This search finds the strain along [110] under uniaxial stress for which TiNbRu2 (P4/mmm) reaches a mean nearest-neighbour distance of 2.6487 Å, with a tolerance of 0.0020 Å. Runs use PET-OMat-S in UPET. The answer must come from runs at -2.25, -1.5, -0.75 and 0 %, since these are the only settings that can be computed.

Run 1 is at 0 %: 2.6817 Å. The value is too high. Since stretching a crystal usually moves its atoms apart, the next run uses -0.75 %, which gives 2.6706 Å. A straight line through the last two runs reaches the target near -2.23 %. The nearest available setting, -2.25 %, gives 2.6488 Å. The result lies within the tolerance, and no further runs are needed.